Screening crystals of two elements for a target mean nearest-neighbour distance

This search aims to find which of 13 crystals of two elements reaches a mean nearest-neighbour distance of 1.95 Å, to within 0.03 Å. The calculations use rev-vdW-DF2 in VASP, one crystal after another.

The table below lists the mean atomic mass of each candidate, which is already known.

| candidate | mean atomic mass (u) |
|---|---|
| FeBr2 (P-3m1) | 72 |
| GeS (P6_3mc) | 52 |
| WS3 (P4/ncc) | 70 |
| MoS3 (Pnma) | 48 |
| ZnSe (P4/nmm) | 72 |
| TiS2 (CdI2 type) | 37 |
| GeO2 (rutile) | 35 |
| TiTe2 (Pa-3) | 101 |
| LiF (I4/mmm) | 13 |
| AsS (zinc blende) | 53 |
| CoCl2 (fluorite) | 43 |
| HgS (rock salt) | 116 |
| AuPd2 (fluorite) | 137 |

Among crystals of two elements, the mean atomic mass and the mean nearest-neighbour distance tend to rise together in earlier results, so a higher mean atomic mass points to a larger mean nearest-neighbour distance. This helps decide where to look.

For AuPd2, the first crystal tried, the result is 2.65 Å.

The value lies above the target. A lower mean atomic mass is needed, and AsS, with 53 u, gives 2.57 Å.

Since the value is above the target, the search moves to a crystal with a lower mean atomic mass, namely LiF (13 u), which gives 1.94 Å.

With that, the target of 1.95 Å is met within the tolerance, and the search has found its crystal after three runs.